A screen of crystals of the Cu3Au type for a given maximum zone-centre phonon frequency without LO shift

Target: a maximum zone-centre phonon frequency without LO shift of 166.5 cm⁻¹ ± 6.0 cm⁻¹, sought among 16 crystals of the Cu3Au type. Each candidate is a separate SevenNet-0 calculation in SevenNet 0.13.0. Previous calculations supply the volume per atom of each candidate, shown in the table that follows.

```
candidate  volume per atom (Å³)
Mg3In                     22.84
CrPt3                     15.06
CoCu3                     11.76
TaRh3                     14.88
Ni3Si                     10.68
VRh3                      13.90
TiAl3                     15.75
CrRh3                     13.82
Ag3W                      17.61
VZn3                      14.08
ZrZn3                     16.84
Ni3Pt                     12.14
HfAg3                     18.61
LuIn3                     24.61
ThPt3                     19.07
Li3In                     18.61
```

Among crystals of the Cu3Au type, a larger volume per atom has mostly gone with a lower maximum zone-centre phonon frequency without LO shift in earlier results. The search used this as a guide. The search begins with LuIn3, whose maximum zone-centre phonon frequency without LO shift comes out at 88.3 cm⁻¹. The value is below the target, so ThPt3 is chosen for its smaller volume per atom of 19.07 Å³. Its result is 127.2 cm⁻¹. On a linear estimate the target corresponds to a volume per atom of about 13.47 Å³. Among those left, CrRh3 lies closest with 13.82 Å³. Its result is 218.1 cm⁻¹. Draw a straight line through the last two results. It reaches the target near a volume per atom of 16.80 Å³. The closest remaining candidate is ZrZn3 (16.84 Å³), and it gives 189.9 cm⁻¹. To bring the value down, a candidate with a larger volume per atom is needed. HfAg3, whose volume per atom is 18.61 Å³, gives 149.0 cm⁻¹. Taking the last two results as points on a straight line places the target at a volume per atom near 17.85 Å³. With 17.61 Å³, Ag3W is the nearest remaining candidate. It gives 167.5 cm⁻¹. This crystal meets the target within the tolerance, and the search finished after six runs.